# Finding the pressure that gives MnNi (CsCl type) a wanted Fermi velocity

We want the Fermi velocity of MnNi (CsCl type) to come to 3.55 ×10⁵ m/s, within 0.01 ×10⁵ m/s, by changing the pressure. Calculations with PBEsol in Quantum ESPRESSO show when it does. Only the settings 0, 5, 10 and 15 GPa are available for runs.

A first run at 10 GPa gives 3.51 ×10⁵ m/s.
Too low. To learn which way to move, we run a second time at 0 GPa and get 3.59 ×10⁵ m/s.
A straight line through the last two runs reaches the target at about 5.0 GPa. The nearest available setting is 5 GPa, which gives 3.55 ×10⁵ m/s.
This is within the tolerance, so the search stops here.